# Finding the biaxial strain in the (001) plane that gives BaSrTiPbO6 (Pmm2) a chosen band gap

Runs in VASP with r2SCAN are used to find the biaxial strain in the (001) plane at which the band gap of BaSrTiPbO6 (Pmm2) comes to 1.525 eV, to within 0.020 eV. No setting other than 0, +0.8, +1.6 and +2.4 % can be run.

Starting at 0 %, the value comes out at 1.649 eV.

The first run used the setting at one end of the range, and its value was too high. Only settings on one side remain, so +0.8 % is next. It gives 1.533 eV. This is close enough, and the search ends.